# How the density of ZnCdO2 (R3m) depends on pressure: status of the search

The question for ZnCdO2 (R3m) is at which pressure its density reaches 6.011 g/cm³, within 0.020 g/cm³. I am answering it with PET-OMat-S calculations in UPET. Runs are possible only at 0, 2, 4, 6 and 8 GPa, so the answer has to come from these settings.

I started at 0 GPa, which gives 5.966 g/cm³.

The value so far was too low. Since pressure raises the density, I moved to 2 GPa, on the side this points to, and obtained 6.080 g/cm³.

The results for 0 GPa and 2 GPa, two neighbouring settings, bracket the target of 6.011 g/cm³, but both are outside the tolerance, so the search ends without a match. My closest result is 5.966 g/cm³, for 0 GPa. A straight line between the two results meets the target at about 0.8 GPa.